Thickness of a film with (110) faces needed to reach a target band gap for Si2N2O (Cmc2_1)

At which thickness of a film with (110) faces does the band gap of Si2N2O (Cmc2_1) reach 3.642 eV, within 0.020 eV? Calculations with PBEsol in Quantum ESPRESSO answer this. Runs are possible only at 4.7, 9.4, 14.1 and 18.8 Å.

First run: 18.8 Å, giving 3.772 eV.
Too high: that was the outcome of the first run, made at the end of the available range. With the search now confined to one side, 9.4 Å is tried next and gives 3.644 eV.
The target of 3.642 eV is met within the tolerance, and the search is complete after two runs.